## Search for the biaxial strain in its plane that yields a target film height in Ga2SeS (single layer)

This search addresses the biaxial strain in its plane at which Ga2SeS (single layer) attains a film height of 4.600 Å (tolerance 0.007 Å), using UPET 0.3.1 at the PET-OMAD-S level. Runs could be performed at 0, +1.5, +3 and +4.5 % only.

An initial run at 0 % yields 4.684 Å. The value from the first run at an extreme setting was found to be too high, which left settings on one side only. +1.5 % was taken next and gave 4.635 Å. The target is estimated at roughly +2.6 % by a straight line through the last two points. The calculation is performed at the nearest available setting, +3 %, giving 4.595 Å. The result falls within the tolerance, and the search was terminated at this point.